**Search over biaxial strain in the (11-20) plane for a given band gap of ZnS (P6_3mc)**

The runs below seek the biaxial strain in the (11-20) plane at which ZnS (P6_3mc) has a band gap of 3.651 eV, within 0.002 eV. All of them were carried out with G0W0@r2SCAN in VASP. The crystal structures used here had already been relaxed with r2SCAN before these calculations were run. Runs can be carried out at -0.8, 0, +0.8 and +1.6 % and at no other settings.

At +1.6 %, the starting point, the calculation yields 3.442 eV. The search began at one end of the settings, where the result turned out too low. Only one direction was left open after that, and the following run, at +0.8 %, gave 3.549 eV. A linear estimate from the last two runs places the target near +0.04 %, so the next run is made at the nearest available setting, 0 %. It yields 3.646 eV. That step moved toward the target without reaching it. Going further in the same direction, the run at -0.8 % gives 3.650 eV. That result lies close enough to the target of 3.651 eV, and no further runs were needed.